## Selection by electron affinity within films that contain hafnium

A search was undertaken among 14 films that contain hafnium for an electron affinity of 2.393 eV, within 0.100 eV. Candidates are treated individually, with PBE in GPAW 26.7.0. Before the present calculations, PBEsol had been used to relax the crystal structures. The table below records the band gap of the candidates, taken from earlier calculations.

```
candidate         crystal structure                    film  band gap (eV)
HfSiC2(11-20)                   R3m                  11.5 Å          0.481
Zr3Hf2O10(001)                    –  8 Å, Hf at the surface          3.054
BaLaHfBiO6(001)                   –  9 Å, Bi at the surface          2.809
Hf3Se2O4(100)                     –  8 Å, Se at the surface          0.867
K2HfSb2S6(10-10)                P-3                   5.9 Å          0.925
ZrHf2O6(010)                      –  8 Å, Zr at the surface          1.915
MgHfTiO5(001)                  C2/m                  10.1 Å          1.702
HfO2(010)                         –  8 Å, Hf at the surface          1.826
BaLaYHfO6(001)                    –   9 Å, Y at the surface          3.244
HfSnS4(110)                    Imma                   5.1 Å          1.147
Hf2TiO6(010)                      –  8 Å, Ti at the surface          2.249
HfTiO4(100)                      C2                   4.8 Å          3.907
Hf3Sn2O10(100)                    –  9 Å, Sn at the surface          0.559
BaHfS3(11-20)                  P3m1                   8.9 Å          1.817
```

For films that contain hafnium, a larger band gap has mostly been accompanied by a smaller electron affinity in earlier results. This relation is used to direct the search.

The search started from BaLaYHfO6(001), for which the calculated electron affinity is 1.541 eV. The result lies below the target. Accordingly, BaLaHfBiO6(001) was selected, whose band gap of 2.809 eV is smaller. Its calculation yielded 2.433 eV. The result matches the target of 2.393 eV, so this is the crystal that was looked for.